Among 13 crystals of space group P3m1 that contain carbon, a crystal is sought whose bulk modulus is 109.5 GPa ± 6.0 GPa. Candidates are calculated one by one with PET-OMat-S in UPET. Earlier calculations give the following values of formation energy for the candidates.

```
candidate   formation energy (eV/atom)
TiAl2W3C2                       -0.257
TiNbC                           -0.568
TaWC                            -0.361
ZrWC                            -0.388
Si3Sn2C5                         0.318
TiTa2WC2N2                      -0.589
Si2GeSnC2                        0.385
Si3Ge5Pb3C                       0.435
TiTaNb2C2                       -0.571
Hf3Nb3CN5                       -1.298
ZrNbCN                          -1.053
Nb2Cr2SiC3                      -0.200
ZrCr3CN3                        -0.440
```

Rule from earlier results, limited to crystals of space group P3m1 that contain carbon: a higher formation energy mostly goes with a lower bulk modulus. This rule guides the choice.

Calculation begins with ZrCr3CN3, which gives 244.4 GPa. Too high. Next: Si2GeSnC2, with a higher formation energy (0.385 eV/atom). Result: 109.1 GPa. With this result the crystal matches the target of 109.5 GPa within the tolerance, and the search stops.